At which share of Hf replaced by Zr does the volume per atom of Hf2N2O (Cm) reach 11.667 Å³, within 0.030 Å³? We answer this with MACE-MPA-0+D3(BJ) calculations in MACE 0.3.16. The available settings are 0, 16.7, 50, 83.3 and 100 %, and no others can be used for a run.

The first run, at 100 %, gives 12.275 Å³.

The first run used a setting at one end of the range, and its value came out too high. That leaves only settings on one side, so the next run uses 50 %, which gives 11.970 Å³.

Fitting a straight line through the last two results gives about 0 %. The next run is at 0 %, as close as we can get, and it gives 11.681 Å³.

Since this lies within the tolerance, we stop here.

Here are the runs from this section once more, in the order in which they were done.

| share replaced (%) | volume per atom (Å³) |
|---|---|
| 100 | 12.275 |
| 50 | 11.970 |
| 0 | 11.681 |